Tuning the volume per atom of AlGa2As3 (P3m1) through the strain along [11-20] under uniaxial stress

The question was at which strain along [11-20] under uniaxial stress the volume per atom of AlGa2As3 (P3m1) reached 23.12 Å³, within 0.02 Å³. We answered it with GFN1-xTB calculations in tblite. The available settings were -1, 0, +1 and +2 %. No others could be used.

First we tried 0 %. That gave 23.21 Å³. Stretching a crystal usually gives it more volume. The value so far was too high, so this fixed the side to search. We ran -1 % and obtained 23.11 Å³.

This lay within the tolerance of the target, so we stopped. Interpolating between the runs, exactly 23.12 Å³ would have been reached at about -0.90 %.